Among 8 crystals of space group R3m, the aim is a maximum zone-centre phonon frequency without LO shift of 558 cm⁻¹ (tolerance 10 cm⁻¹). Candidates are calculated one by one using PET-OMat-S in UPET. Below, each candidate is given with its bulk modulus from prior calculations.

\begin{tabular}{lr}
\hline
candidate & bulk modulus (GPa) \\
\hline
ZrTi3MoN5 & 269 \\
WMoC & 281 \\
Ga5Sb2As2P & 54 \\
Mg2BeCd2Te5 & 37 \\
Si4SnC5 & 179 \\
MnAlSbS & 48 \\
CaMgSi2Ge2 & 55 \\
Mn2NiAuAs2 & 95 \\
\hline
\end{tabular}

Among crystals of space group R3m, previous calculations indicate that those with a higher bulk modulus tend to have a higher maximum zone-centre phonon frequency without LO shift. The search uses this trend.

The first candidate is WMoC, with a maximum zone-centre phonon frequency without LO shift of 612 cm⁻¹.

The result exceeds the target. We turn to ZrTi3MoN5, whose bulk modulus is lower at 269 GPa, and obtain 563 cm⁻¹.

With the target of 558 cm⁻¹ met, this crystal is the one sought, found after two runs.